# Step by step: setting the volume per atom of CaCdCo4O8 (F-43m) with the pressure

We look for the pressure at which CaCdCo4O8 (F-43m) has a volume per atom of 9.83 Å³. A result within 0.05 Å³ of this counts as a match. All runs use PBE in ABINIT. Before we look for an answer, keep in mind that calculations can only be run at a fixed set of settings, namely 0, 5, 10 and 20 GPa.

We begin at 10 GPa. This first run gives 10.26 Å³. At this point the result is too high. Here a basic fact helps us: pressure lowers the volume per atom. Following it, we choose 20 GPa for the next run and obtain 9.84 Å³. This is within the tolerance, so we stop. In total the search needed two runs.